To find which of 11 crystals that contain antimony reaches a density of 4.02 g/cm³ (within 0.10 g/cm³), I calculated candidates one after the other using rev-vdW-DF2 in VASP.

The mean atomic mass was already known for every candidate, as listed below.

| candidate | structure | mean atomic mass (u) |
|---|---|---|
| Ge2Sb2Te5 | P3m1 | 114.1 |
| BiSb3Te2Se4 | Cm | 114.5 |
| AlSbO3 | P4mm | 39.3 |
| Ga2SbI | P-6m2 | 97.0 |
| NiSb2F12 | P-1 | 35.3 |
| Ge2Bi3SbTe8 | Cm | 136.8 |
| Sb4SeS | P3m1 | 99.7 |
| WSbF | P-6m2 | 108.2 |
| B7SbN8 | Amm2 | 19.3 |
| Sb2O3 | Fd-3m | 58.3 |
| SiPbBiSb | R3m | 141.5 |

For crystals that contain antimony, previous results suggest that the mean atomic mass and the density mostly rise together. Candidates with a higher mean atomic mass should therefore have a higher density, and I chose on that basis.

Starting with AlSbO3, I got a density of 5.66 g/cm³.

Since the result was too high, I moved to a crystal with a lower mean atomic mass, B7SbN8 (19.3 u), and got 3.18 g/cm³.

Drawing a straight line through the last two points suggests a mean atomic mass of roughly 26.1 u. The closest remaining candidate is NiSb2F12, at 35.3 u, which gave 4.49 g/cm³.

Unfortunately, the search ended without finding it. What the results and the search rule point to is a mean atomic mass between 19.3 u and 35.3 u, and there is no untested candidate left in that range. The closest value was that of NiSb2F12, at 4.49 g/cm³.